We calculate the band gap of 11 crystals that contain caesium one by one with PBEsol in VASP until one reaches 1.60 eV within 0.10 eV. Earlier calculations give the formation energy of each candidate, as the following table lists.

| candidate | structure | formation energy (eV/atom) |
|---|---|---|
| CsSnF3 | R3c | -2.5097 |
| CsLiNiF6 | F-43m | -2.0513 |
| CsZnP | P-6m2 | -0.4117 |
| Cs2IF | P4/mbm | -2.1205 |
| Cs2Pt3Se2S2 | Fmm2 | -0.7321 |
| CsRe2P2 | I4/mmm | -0.2359 |
| Cs2SiTe4 | P-1 | -0.5932 |
| CsZr2BiO6 | P4/mmm | -2.5851 |
| CsPbBr2Cl | P4/mmm | -1.4432 |
| Cs4NiPdBi4 | C2/m | -0.3227 |
| CsMg4P3 | P4/mmm | -0.6586 |

The choice follows a trend from earlier results for crystals that contain caesium: where the formation energy is higher, the band gap is mostly smaller.

Our first calculation, for Cs2SiTe4, gives a band gap of 1.19 eV. We continue with Cs2Pt3Se2S2, whose formation energy is lower at -0.7321 eV/atom, because the last result is too low. This yields 1.35 eV. To bring the result up, we take a crystal with a lower formation energy, namely CsPbBr2Cl at -1.4432 eV/atom. Its result is 1.47 eV. A straight line through the last two results crosses the target at a formation energy near -2.2136 eV/atom. We therefore calculate Cs2IF, whose formation energy of -2.1205 eV/atom is closest, and get 3.16 eV. The value exceeds the target, so we move to CsLiNiF6, whose formation energy of -2.0513 eV/atom is higher. It gives 1.59 eV. The result for CsLiNiF6, 1.59 eV, satisfies the target of 1.60 eV, so the search stops after five runs.